### Biaxial strain in the (001) plane as a control on the band gap of Si3C5 (P-43m)

We ask at which biaxial strain in the (001) plane the band gap of Si3C5 (P-43m) reaches 2.263 eV, within 0.020 eV, and answer this with HSE06@PBE calculations in GPAW. The structures used here had previously been relaxed with PBE. It should be kept in mind that the calculations were restricted to -2.25, -1.5, -0.75 and 0 %.

We begin at -1.5 %, where the calculation yields 2.130 eV.

The value lies below the target. Since one run alone cannot show the direction, we try -2.25 % next and obtain 2.045 eV.

A linear estimate from the last two results places the target near -0.33 %. We therefore run at 0 %, the closest available setting, and obtain 2.303 eV.

The target lies between the results at -1.5 % and 0 %, so the next run is at -0.75 %, between the two. It gives 2.220 eV.

It is not possible to reach 2.263 eV within the tolerance with the available settings. The two neighbouring settings -0.75 % and 0 % give results on either side of it, the closer being 0 % at 2.303 eV. Taking a straight line between them, the target would correspond to about -0.36 %.